The question is what share of Ga replaced by In brings the formation energy of AlGa2Sb2As (Cm) to −0.1920 eV/atom, give or take 0.0020 eV/atom. It is settled by PBE calculations in VASP. No setting other than 0, 25, 50, 75 and 100 % can be run.

At 0 %, the first calculation gives −0.1983 eV/atom. 25 % comes next and gives −0.1883 eV/atom. The opening run, made at the end of the range, came out too low, which left only one direction to search. The search ends without a match. 0 % and 25 % are neighbours among the available settings, and their results bracket −0.1920 eV/atom, yet both fall outside the tolerance. The closer one is 25 %, with −0.1883 eV/atom. Linear interpolation puts the target at about 16 %.